# Identification of a crystal with a specified elastic constant C11 among crystals of four elements

This section describes a search among 11 crystals of four elements for an elastic constant C11 of 176 GPa, with a tolerance of 10 GPa. Calculations are performed with MACE-MPA-0 in MACE 0.3.16, one candidate at a time. For each candidate, the volume per atom obtained in earlier calculations is shown below.

```
candidate            volume per atom (Å³)
BaCd2SbP (P3m1)                     29.72
Lu2ScAlO6 (R3)                      11.88
Cr3Fe3Ni2N2 (P-4m2)                 10.57
Ba3ZrNb2O9 (P4/mmm)                 14.69
NbAg2OsO6 (R-3)                     12.15
Cd6PtRuC2 (P4/mmm)                  18.00
KLaSn2O6 (P4/mmm)                   13.82
MgZr2N3Cl (P4/mmm)                  13.89
SrCaRu2O6 (Fm-3m)                   12.41
MnIn2AgS4 (I-42m)                   24.96
Ni2Pd5Si2Ge2 (P3m1)                 15.05
```

Among crystals of four elements, earlier results show that the elastic constant C11 is mostly lower where the volume per atom is larger. The candidates are chosen with this in mind.

1. The first candidate is Lu2ScAlO6, for which an elastic constant C11 of 312 GPa is obtained.
2. The last result exceeds the target. A candidate with a larger volume per atom is therefore calculated: Cd6PtRuC2 (18.00 Å³), which yields 128 GPa.
3. From the last two results, a linear estimate points to a volume per atom of roughly 16.40 Å³. Among those left, Ni2Pd5Si2Ge2 is closest with 15.05 Å³. It returns 200 GPa.

The search was ended at this stage. According to the guiding rule and the values computed so far, a volume per atom between 15.05 Å³ and 18.00 Å³ would be required. None of the untried candidates has a volume per atom in that range. The closest value, 200 GPa, was obtained for Ni2Pd5Si2Ge2.